# HgH3CSO3 (C2/c): maximum zone-centre phonon frequency without LO shift against pressure

The pressure giving HgH3CSO3 (C2/c) a maximum zone-centre phonon frequency without LO shift of 3099.99 cm⁻¹ (within 2.00 cm⁻¹) is sought. Each run uses rVV10 in the unnamed code. Runs are available only at 0, 1.5, 3, 4.5 and 6 GPa.

The first calculation, at 0 GPa, gives 3089.46 cm⁻¹.

Result of the first run is below the target. That run already sat at the limit of the range, so the search can only move one way. 1.5 GPa gives 3099.53 cm⁻¹. The result is close enough to 3099.99 cm⁻¹. Search ends.